This search targets an electron affinity of 3.11 eV (within 0.02 eV) for AlN (wurtzite), varying the thickness of a film with (11-20) faces. All runs use PBEsol in GPAW 26.7.0. We used structures previously relaxed at the PBE level. Runs can be performed at 4.7, 6.3, 7.8 and 9.4 Å, but not at any intermediate setting.

We start at 7.8 Å, which gives 3.01 eV. Too low so far. To see which way to move, we add a run at 9.4 Å, giving 2.93 eV. We reverse direction and run at 6.3 Å, obtaining 3.12 eV. This matches the target of 3.11 eV within the tolerance, so the search ends.